# Targeting a specified lattice parameter c in Mg (hcp) through control of pressure

Calculations with MACE-MPA-0, performed in MACE, are used to determine the pressure at which the lattice parameter c of Mg (hcp) equals 5.0418 Å to within 0.0100 Å. Within this study, a crystal can be evaluated at 0, 2, 4 and 8 GPa only.

Starting at 0 GPa, one obtains 5.1761 Å. So far the value is too high. It is known that pressure usually shortens the lattice parameters. The search therefore moves to 2 GPa, and the result is 5.0994 Å.

Drawing a straight line through the two most recent points, one expects the target at roughly 3.5 GPa. The run at 4 GPa, the nearest available setting, gives 5.0382 Å. The target of 5.0418 Å is thereby met within the tolerance, and the search stops here.